Goal: a mean nearest-neighbour distance of 2.4650 Å for MgZn2Se3 (Imm2), within 0.0005 Å, by varying the strain along [001] under uniaxial stress. All runs use PBEsol in GPAW. Calculations can be run at 0, +1.5, +3 and +4.5 % and at no other settings.

A first run at 0 % yields 2.4587 Å. The current value is too low. Since stretching a crystal usually moves its atoms apart, the next run uses +3 %, which gives 2.4649 Å. This meets the target 2.4650 Å within the tolerance. The search ends here, after two runs.